At which pressure does the lattice parameter a of W2SeO9 (P4/mmm) come to 3.823 Å, within 0.002 Å? This is determined here with MACE-MPA-0 calculations carried out in MACE. Runs can be carried out only at 0, 1.5, 3 and 4.5 GPa, so the answer has to be found among these settings.

The first calculation, at 0 GPa, gives 3.834 Å. So far the value is too high. Since pressure usually shortens the lattice parameters, the next setting should lie on the side that corrects this, and 1.5 GPa was chosen. It gave 3.822 Å. The value now agrees with the target of 3.823 Å within the tolerance, and the search is complete after two runs.